At what biaxial strain in the (0001) plane does TiCu (WC type) attain a mean nearest-neighbour distance of 2.59 Å, to within 0.01 Å? Calculations with PBEsol in GPAW are used to answer this. Calculations are available only at the following settings: -2.4, -1.6, -0.8 and 0 %.

Starting at -0.8 %, one obtains 2.63 Å. The result up to this point is too high. Given that stretching a crystal usually moves its atoms apart, the setting -2.4 % is examined next. It gives 2.59 Å. The target of 2.59 Å is thereby met within the tolerance, and the search stops here.